**Finding the biaxial strain in the (0001) plane that gives LaYAl2O6 (R32) a desired volume per atom**

The question addressed here is at which biaxial strain in the (0001) plane the volume per atom of LaYAl2O6 (R32) reaches 10.32 Å³, within 0.02 Å³, and it is answered by PBEsol calculations in VASP. Calculations are available only at -0.8, 0, +0.8 and +1.6 %, so the answer can be given only in terms of these settings.

The first run, at 0 %, gives 10.46 Å³. It is established that stretching a crystal usually gives it more volume. As the value found up to this point is too high, the search continued at -0.8 %, where the calculation gave 10.33 Å³. Since this agrees with the target of 10.32 Å³ within the tolerance, no further runs are needed.